# Screening crystals of space group Imm2 for a particular effective electron mass

Which of 12 crystals of space group Imm2 has an effective electron mass of 0.56 mₑ, within 0.03 mₑ? The effective electron mass is calculated with GLLB-SC in GPAW, one candidate at a time. All structures entered the calculations already relaxed, the relaxation having been done with r2SCAN.

Previous calculations have established the minimum direct gap of all the candidates, which are summarised in the table below.

\begin{tabular}{lr}
\hline
candidate & minimum direct gap (eV) \\
\hline
Sn2SeS3 & 1.610 \\
BeCd2SeS2 & 2.876 \\
MgZn2Se3 & 3.069 \\
SrGe6N8 & 5.188 \\
Hg2PbTe2Se & 0.970 \\
SrSi6N8 & 5.967 \\
MgCdHgTe3 & 1.304 \\
ZnCdHgTe3 & 0.639 \\
Cd2HgSeS2 & 1.030 \\
BaGe6N8 & 4.995 \\
SiGeO4 & 7.505 \\
CaGe6N8 & 5.206 \\
\hline
\end{tabular}

Earlier results for crystals of space group Imm2 show that those with a larger minimum direct gap mostly also have a larger effective electron mass, and this guides the choice among the candidates.

Beginning with BeCd2SeS2, the effective electron mass is found to be 0.20 mₑ. Since the value is too low, the next candidate should have a larger minimum direct gap. SrGe6N8, with 5.188 eV, gives 0.72 mₑ. A linear estimate from the last two results gives a minimum direct gap of about 4.477 eV. BaGe6N8 is nearest among those left. Its minimum direct gap is 4.995 eV, and it gives 0.57 mₑ. With this value close to 0.56 mₑ, the search has found its crystal after three runs.